**Volume per atom of TaW2 (Fmmm) as a function of biaxial strain in the (001) plane**

For TaW2 (Fmmm), the biaxial strain in the (001) plane is sought at which the volume per atom equals 16.60 Å³ to within 0.04 Å³. The runs are done with MACE-MPA-0 in MACE 0.3.16. The available settings are limited to -2.4, -1.2, 0, +1.2 and +2.4 %.

The search starts at 0 %, which gives 16.77 Å³. So far the value was too high. The next setting, −1.2 %, lies on the side indicated by the fact that stretching a crystal usually gives it more volume. Its result was 16.58 Å³. The target of 16.60 Å³ is met within the tolerance, and the search is complete. Interpolating between the runs places exactly 16.60 Å³ at about −1.07 %.